The question is which strain along [110] under uniaxial stress brings the uniaxial stress of Na4H3F (Pm-3m) to 0.525 GPa, within 0.050 GPa. It is answered with PBEsol in GPAW 26.7.0. The data set covers -1, -0.5, +0.5 and +1 % and no other settings.

We start at +0.5 %. This gives 0.271 GPa. So far the result is too low. We know that more stretching needs more tensile stress. This points to +1 %, which gives 0.534 GPa. The result is within the tolerance, so no further run is needed. An interpolation between the runs gives exactly 0.525 GPa at about +0.983 %.